### Locating the share of Si replaced by Ga at which NbWSi4 (C2/m) reached the desired lattice parameter a

For NbWSi4 (C2/m), the aim was to find the share of Si replaced by Ga at which the lattice parameter a came to 8.776 Å, to within 0.005 Å. This was done by calculations with PBE, using VASP. Calculations could be performed at 0, 4.17, 8.33 and 12.5 %, and at these settings alone.

The first run, at 0 %, gave 8.667 Å. The opening run sat at the limit of the available settings and fell short of the target. With every remaining setting lying on one side, 8.33 % followed and gave 8.743 Å. A straight line through the two most recent runs met the target at roughly 11.9 %. Since 12.5 % was the nearest available setting, it was taken next. It gave 8.775 Å. With this value inside the tolerance, the search was complete after three runs.

The following table gathers all the runs in the order in which they were made.

| share replaced (%) | a (Å) |
|---|---|
| 0 | 8.667 |
| 8.33 | 8.743 |
| 12.5 | 8.775 |